I want the biaxial strain in the (100) plane at which ZnCd6Te6S (Cm) has a mean nearest-neighbour distance of 2.6890 Å, to within 0.0007 Å. To find it, I run PBEsol calculations in VASP. For the calculations, I am limited to -0.5, 0, +0.5 and +1 %.

My first calculation is at -0.5 %, and the result is 2.6747 Å. So far the value is too low. From physics, stretching a crystal usually moves its atoms apart. I therefore continue with +0.5 %, and the result is 2.6842 Å. A straight line through the last two runs reaches the target at about +1.01 %. The nearest available setting is +1 %, which gives 2.6892 Å. I am now within the tolerance of the target and stop after three runs.